Using the unnamed code at the PBE level, we search for the pressure at which Sc2AlInN4 (Cm) attains a lattice parameter c of 5.3649 Å, to within 0.0040 Å. The search is restricted to the discrete settings 0, 2.5, 5 and 10 GPa.

The first calculation, at 0 GPa, gives 5.4538 Å.

The present value is too high. Because pressure usually shortens the lattice parameters, the appropriate next setting is 5 GPa, and this yields 5.4063 Å.

From a linear estimate through the last two points, the target should lie at roughly 9.4 GPa. At 10 GPa, the closest available setting, we obtain 5.3638 Å.

The result agrees with 5.3649 Å to within the tolerance, so the search ends here, after three runs in total.